Among 9 crystals that contain hafnium, one with an elastic constant C12 of 161.79 GPa, within 6.00 GPa, was sought. Candidates were calculated one after another with SevenNet-l3i5 in SevenNet. The volume per atom of each candidate was known from earlier calculations and is listed below.

| candidate | volume per atom (Å³) |
|---|---|
| Ba2ZrHfO6 (P4/mmm) | 15.1 |
| Hf2Ga2InN5 (R-3m) | 12.6 |
| HfMoN2 (P-3m1) | 11.2 |
| HfZnIn2O6 (R-3) | 13.0 |
| Hf3Mo3Sn2 (R32) | 18.9 |
| ZrHfSiN3 (P3m1) | 10.6 |
| HfTaNbC3 (I4mm) | 11.8 |
| HfSiSnC (P3m1) | 19.3 |
| BaSrHf2O6 (P4/mmm) | 14.5 |

Among crystals that contain hafnium, a larger volume per atom had mostly gone with a lower elastic constant C12 in earlier results. The search used this as a guide, within crystals that contain hafnium only. The search began with HfTaNbC3, which gave 235.14 GPa. Since the value exceeded the target, Ba2ZrHfO6 was chosen for its larger volume per atom of 15.1 Å³. Its result was 80.55 GPa. A straight line through the two latest results set the target near a volume per atom of 13.4 Å³, so HfZnIn2O6, at 13.0 Å³, was calculated next. It gave 118.87 GPa. Below target, so the search moved to a smaller volume per atom: Hf2Ga2InN5 (12.6 Å³) gave 163.28 GPa. This was the crystal sought, and the search for 161.79 GPa ended after four runs.